For Si3Ge3N8 (Pm), we seek the biaxial strain in the (100) plane giving a mean nearest-neighbour distance of 1.759 Å, with a tolerance of 0.001 Å, from PET-MAD-S 1.6+D3(BJ) calculations carried out in UPET. Calculations are available only at 0, +1, +2 and +3 %.

A first run at 0 % returns 1.753 Å. It is known that stretching a crystal usually moves its atoms apart. As the result was too low, the search moved to +1 % and obtained 1.759 Å. This value falls within the tolerance, and no further runs are needed.